Search over biaxial strain in the (010) plane for a target mean nearest-neighbour distance of WMo3S8 (Pmm2)

At which biaxial strain in the (010) plane does the mean nearest-neighbour distance of WMo3S8 (Pmm2) reach 2.3949 Å, within 0.0010 Å? Calculations with MACE-MPA-0+D3(BJ) in MACE answer this. The available settings are limited to -2, -1, 0, +1 and +2 %.

A first calculation at 0 % yields 2.4066 Å. So far the value is too high. It is known that stretching a crystal usually moves its atoms apart. This points to −1 % as the next setting. The result is 2.4003 Å. The linear estimate from the last two runs is about −1.9 %. The next run uses the nearest available setting, −2 %, and gives 2.3943 Å. This meets the target of 2.3949 Å. The search took three runs.